## Screening crystals that contain copper for a chosen elastic constant C13

Which of 16 crystals that contain copper has an elastic constant C13 of 187 GPa, within 6 GPa? We answer this one candidate at a time. Each calculation uses r2SCAN in the unnamed code.

The formation energy of every candidate is known from earlier calculations. It is shown below.

| candidate | structure | formation energy (eV/atom) |
|---|---|---|
| KNa2CuO2 | I4mm | -1.2326 |
| Al5CuWMo | P4/mmm | -0.2370 |
| AlCuPt2 | P3m1 | -0.3569 |
| InCuSe2 | I-42d | -0.5582 |
| AlCuIr2 | P3m1 | -0.1485 |
| Al2CuRh | P3m1 | -0.2306 |
| Cu3Pd3Sn2 | P-6m2 | -0.2459 |
| Cu2PtW | P4/mmm | 0.3335 |
| Al2CuRh | P4/mmm | -0.6995 |
| TaCuW2 | P4mm | 0.1561 |
| Nb2CuRu | P4/mmm | -0.0365 |
| AlCuPt2 | I-4m2 | -0.5788 |
| CuAg2Sn | I-4m2 | 0.1107 |
| AlCuIrRu | P4mm | -0.2069 |
| LiCuS | P4_2/mmc | -0.8349 |
| LaCu2 | P6/mmm | -0.1995 |

Earlier results for crystals that contain copper show a pattern. Those with a higher formation energy mostly have a higher elastic constant C13. This guides the choice.

The search begins with LaCu2. It gives 52 GPa.

This is too low. So a crystal with a higher formation energy comes next. That is Cu2PtW, with a formation energy of 0.3335 eV/atom. It gives 198 GPa.

The last two results define a straight line. It reaches the target at a formation energy of roughly 0.2933 eV/atom. The nearest candidate left is TaCuW2, at 0.1561 eV/atom, which gives 184 GPa.

This crystal is the one we were looking for. The search ends.